Using PBE in GPAW, I calculate the maximum atomic spin moment of 11 crystals of space group Pmmm one by one until one comes to 2.987 μB, within 0.090 μB.

Before starting, I list the mean nearest-neighbour distance of the candidates, which earlier calculations have already provided.

```
candidate	mean nearest-neighbour distance (Å)
FeNiPdPt	2.66
FeCoNiPt	2.58
MnPdPtRu	2.72
AlCo2Ni	2.49
VMnB4	1.90
Fe2NiPt	2.53
Ni3Cu	2.48
TiAlCoPt	2.63
Fe2CoCu	2.50
HfVGa4	2.64
Mn2CuIr	2.60
```

In earlier results for crystals of space group Pmmm, the mean nearest-neighbour distance and the maximum atomic spin moment mostly rise together: a larger mean nearest-neighbour distance usually means a larger maximum atomic spin moment. I let this guide the search.

1. My first calculation is for Fe2CoCu, which gives 2.588 μB.
2. Too low. The next candidate should have a larger mean nearest-neighbour distance, so I pick FeCoNiPt (2.58 Å), which gives 2.878 μB.
3. By a straight line through the two latest results, the target should lie at a mean nearest-neighbour distance near 2.61 Å. The remaining crystal closest to this is Mn2CuIr (2.60 Å). Its result is 2.996 μB.

This is the crystal I was looking for, so the search ends after three runs.